The aim here is to find the share of K replaced by Na at which KInTe2 (I4/mcm) has an effective hole mass of 0.568 mₑ to within 0.006 mₑ. We address this with PBEsol in VASP. Runs are available at 0, 25, 50, 75 and 100 % and at no other settings.

A first run at 75 % returns 0.480 mₑ.
Since the result is too low and one run alone does not show the direction, a second run followed at 100 %. It yields 0.458 mₑ.
That step moved away from the target, so we turned around and tried 50 %, which yields 0.506 mₑ.
The direction was right, but the step was too small. A run at 25 % gives 0.537 mₑ.
A straight line through the last two runs reaches the target at about 0 %. The nearest available setting is 0 %, which gives 0.571 mₑ.
This is close enough to 0.568 mₑ to satisfy the tolerance, and the search stops at this point.